Among 12 crystals that contain cadmium, the aim was to find one with a maximum atomic spin moment of 1.007 μB within 0.200 μB. The maximum atomic spin moment was calculated for one candidate at a time with r2SCAN in the unnamed plane-wave code. The geometries used here were taken from earlier relaxations with PBEsol.

Values of the density of states near the Fermi level from earlier calculations are given for all candidates in the table that follows.

```
candidate            DOS within 0.2 eV of the Fermi level (states/eV per atom)
Cd2Co3Ni3N2 (Pmmm)                                                       0.462
SrCdRuO4 (I4mm)                                                          0.222
Cd2MoSiO6 (Fm-3m)                                                        0.296
LuVCd (I4mm)                                                             0.516
GdCd (CsCl type)                                                         0.574
CdCoPb2O4 (P4/mmm)                                                       0.537
Cd2Co3Ni3N2 (P4mm)                                                       0.452
SmCdPd (P-62m)                                                           1.852
Cd2Co3Ni3N2 (P-4m2)                                                      0.469
MnCdBi2 (P4/nmm)                                                         0.636
CdCoO2 (R-3m)                                                            1.038
NdCdPd (P-62m)                                                           1.308
```

The choice was guided by earlier results for crystals that contain cadmium, in which a higher density of states near the Fermi level mostly went with a larger maximum atomic spin moment.

For NdCdPd, the first crystal calculated, the result was 3.397 μB. The value was above the target. A crystal with a lower density of states near the Fermi level, MnCdBi2 at 0.636 states/eV per atom, was calculated next and yielded 3.919 μB. The result of MnCdBi2 did not follow the expected trend and moved away from the target. This indicated that the density of states near the Fermi level did not account for everything, and the search proceeded. As the last result was too high, the search moved to a lower density of states near the Fermi level and took SrCdRuO4 (0.222 states/eV per atom), giving 1.031 μB. With this result, the crystal that was looked for had been found.